The aim is to find, among 12 crystals of space group I4/mcm, a crystal whose volume per atom is 28.866 Å³ to within 0.800 Å³. The volume per atom was computed with PBE in Quantum ESPRESSO, one candidate at a time.

We list below the mean atomic mass of all candidates, which is known beforehand.

| candidate | mean atomic mass (u) |
|---|---|
| BaPbO3 | 78.51 |
| KGaF4 | 30.80 |
| KInF4 | 38.32 |
| KTlF4 | 53.25 |
| GaInO3 | 46.51 |
| AlTlF4 | 51.23 |
| CsPbCl3 | 89.29 |
| KGe2Br5 | 72.98 |
| LaTiO3 | 46.95 |
| LuYO3 | 62.37 |
| ZnPbTe2 | 131.94 |
| Ta2Be | 123.64 |

For crystals of space group I4/mcm, earlier results indicate that the volume per atom is mostly larger where the mean atomic mass is higher. The choice of candidates follows this trend.

1. The search begins with LuYO3. Its volume per atom is 13.680 Å³.
2. The result falls short of the target, which points to a crystal with a higher mean atomic mass. For ZnPbTe2, with 131.94 u, the value is 28.884 Å³.

This crystal is the one we were looking for, and the search ends here.